Elastic constant C44 among elemental crystals

The aim is to identify, among 10 elemental crystals, a crystal whose elastic constant C44 is 32.48 GPa within 6.00 GPa. Calculations with SevenNet-l3i5 in SevenNet are performed on one candidate at a time.

Earlier calculations provide the volume per atom of each candidate, as listed in the following table.

| candidate | volume per atom (Å³) |
|---|---|
| Ir (fcc) | 14.56 |
| Al (fcc) | 16.47 |
| Y (hcp) | 32.89 |
| Al (hcp) | 16.48 |
| Mn (bcc) | 11.01 |
| Co (fcc) | 10.94 |
| Au (I4/mmm) | 18.45 |
| Ag (bcc) | 18.17 |
| Au (bcc) | 18.29 |
| Se (Pm-3m) | 22.61 |

Prior results for elemental crystals suggest that the elastic constant C44 is mostly lower where the volume per atom is larger, and the search makes use of this relation.

For Au (I4/mmm), the first candidate, the elastic constant C44 is found to be 22.10 GPa. Since the value falls short of the target, the search turns to a crystal with a smaller volume per atom, namely Ag (18.17 Å³). The result is 43.86 GPa. Because this value is above the target, the next calculation concerns Au (bcc), whose volume per atom is larger, at 18.29 Å³. It returns 33.59 GPa. The value lies within the tolerance of the target, and the crystal sought has been identified after three runs.